Worked exercise: setting the density of Ba2ZrTiO6 (Fm-3m) through the biaxial strain in the (110) plane

The exercise asked at which biaxial strain in the (110) plane the density of Ba2ZrTiO6 (Fm-3m) reached 6.34 g/cm³, within 0.01 g/cm³. Calculations with LDA+U+SOC in the unnamed code were used to answer it. Runs could be carried out only at -1.6, -0.8, 0, +0.8 and +1.6 %, so the search was restricted to these settings.

At -1.6 %, the first calculation gave 6.55 g/cm³. The result so far was too high. Since stretching a crystal usually lowers its density, the next run used 0 %, which gave 6.41 g/cm³.

Drawing a straight line through the last two results, we estimated the target at about +0.80 %. We ran at +0.8 %, the nearest available setting, and obtained 6.34 g/cm³. The value was within the tolerance of the target, which ended the search.